In this example we ask at which strain along [001] under uniaxial stress the uniaxial stress of Nb3MoO8 (C222) reaches 3.26 GPa, within 0.40 GPa. We answer the question with calculations using PBEsol in VASP. Only the settings -1.5, -0.75, +0.75 and +1.5 % are available for the calculations.

A first calculation is made at −0.75 %. The result is −1.75 GPa. The value so far is too low. We know that more stretching needs more tensile stress, so the next setting to try is +1.5 %. It gives 3.49 GPa. This is within the tolerance of the target, so the search ends here after two runs.